Among 11 crystals that contain barium, we search for one with a minimum direct gap of 8.71 eV, within 0.30 eV. Candidates are calculated one at a time with DD-RSH-CAM in VASP. All structures had been relaxed with r2SCAN before these calculations.

For all candidates, the mean atomic mass is known beforehand:

| candidate | structure | mean atomic mass (u) |
|---|---|---|
| Ba2SnO4 | I4/mmm | 65.34 |
| BaHfP2O8 | P-3m1 | 42.15 |
| BaHfAs2O8 | P-3m1 | 49.47 |
| BaSrScNbO6 | R3 | 45.88 |
| BaMg2As2 | P-3m1 | 67.16 |
| Ba2SeS | R-3m | 96.42 |
| Ba3As2O8 | R-3m | 53.06 |
| Ba2SiO4 | I4/mmm | 52.39 |
| BaMg2P2 | P-3m1 | 49.58 |
| BaScNbPbO6 | R3 | 57.84 |
| BaMg2Sb2 | P-3m1 | 85.89 |

The choice is guided by earlier results for crystals that contain barium: where the mean atomic mass is higher, the minimum direct gap is mostly smaller.

First, BaMg2Sb2 is calculated: 1.99 eV.

The value is below the target. A candidate with a lower mean atomic mass, BaHfP2O8 at 42.15 u, gives 8.62 eV.

This crystal satisfies the target within tolerance and is the one sought.